Selection among films with (11-20) faces by ionisation energy

The target is an ionisation energy of 5.34 eV, within 0.03 eV. The candidates are 10 films with (11-20) faces. One candidate at a time is calculated with PBEsol in GPAW.

Earlier calculations provide the band gap for all candidates. The table gives them.

| candidate | crystal structure | film | band gap (eV) |
|---|---|---|---|
| Zn4SeS3(11-20) | P3m1 | 5.7 Å | 2.54 |
| ZnCdHgTe3(11-20) | P3m1 | 9.0 Å | 1.20 |
| SrCd2Sb2(11-20) | P-3m1 | 7.1 Å | 0.37 |
| CdSiP2(11-20) | R3m | 7.8 Å | 0.50 |
| VAlC2(11-20) | P6_3mc | 8.2 Å | 0.43 |
| AlInP2(11-20) | P3m1 | 18.0 Å | 1.24 |
| GaAlSb2(11-20) | P3m1 | 8.7 Å | 0.94 |
| NaSbTeSe(11-20) | R3m | 6.3 Å | 0.62 |
| Ga2CS(11-20) | R3m | 8.8 Å | 0.76 |
| LiAgCl2(11-20) | R-3m | 5.6 Å | 2.21 |

For films with (11-20) faces, the band gap and the ionisation energy tend to rise together. A larger band gap usually means a higher ionisation energy. The search uses this pattern.

The calculation for VAlC2(11-20) comes first. Its ionisation energy is 4.55 eV. The result falls short. Next comes ZnCdHgTe3(11-20), with a larger band gap of 1.20 eV. The calculation gives 5.13 eV. The linear estimate from the last two results is a band gap of roughly 1.48 eV. AlInP2(11-20), with 1.24 eV, is the closest of those left, and its result is 5.26 eV. A result that is too low calls for a larger band gap. The candidate LiAgCl2(11-20) has 2.21 eV. It yields 5.32 eV. This crystal meets the target of 5.34 eV. The search ends here.